**Worked example: finding the share of Ge replaced by C at which SiGe2Pb (P-4m2) reaches a chosen volume per atom**

In this exercise we ask at which share of Ge replaced by C the volume per atom of SiGe2Pb (P-4m2) reaches 27.40 Å³, within 0.70 Å³. We answer it with PET-OMat-S calculations in UPET 0.3.1. Keep in mind that results can be obtained for 0, 25, 50 and 100 % only, so those are the settings we can check.

As a starting point we take 25 %, which gives 23.54 Å³.

The value is below the target, but a single run does not show the direction. A second run at 50 % gives 19.70 Å³.

We went the wrong way. Switching to 0 %, on the opposite side, gives 27.15 Å³.

This meets the target of 27.40 Å³ within the tolerance, which took three runs in all.